At which biaxial strain in the (001) plane does the density of Pt2SiGe (Pmc2_1) come to 12.513 g/cm³, within 0.010 g/cm³? I used PBE calculations in GPAW to find out. Only the settings -0.75, 0, +0.75 and +1.5 % are open to calculation here.

My first run was at 0 %, and the result is 12.605 g/cm³. The current value is too high. From physics, stretching a crystal usually lowers its density. The next setting is therefore +1.5 %, and there the value is 12.409 g/cm³. A straight line through the two latest runs points to about +0.70 %. The nearest available setting is +0.75 %, where I obtained 12.509 g/cm³. This meets the target: at +0.75 % the result is 12.509 g/cm³, after three runs in all.